Our target is a volume per atom of 28.349 Å³ for GaInTeSe (Ima2), within 0.040 Å³. We vary the biaxial strain in the (001) plane and calculate each setting with r2SCAN in VASP. At present the workflow accepts just the settings -0.75, 0, +0.75 and +1.5 %.

At 0 %, the first calculation yields 28.603 Å³. The last run leaves the value too high. It is known that stretching a crystal usually gives it more volume. Accordingly, the next run takes -0.75 %, giving 28.348 Å³. This falls within the tolerance, which completes the search in two runs. An interpolation between the runs puts the exact value of 28.349 Å³ at about -0.747 %.